The question was at which share of Ta replaced by V Ta2O5 (C2/c) would have a lattice parameter c of 5.3748 Å, to within 0.0100 Å. Calculations with r2SCAN in VASP 6.6.1 were used to answer it. The only settings at which runs could be carried out were 0, 25, 50, 75 and 100 %.

A first run was made at 100 %. It gave 5.3185 Å. Since the first run had been at the end of the available settings and its value was too low, the remaining candidates all lay on one side. Running 50 % next gave 5.4100 Å. A linear estimate based on the last two runs gave about 69 %. The run at the nearest available setting, 75 %, gave 5.3686 Å. As this was close enough to 5.3748 Å, the search was finished.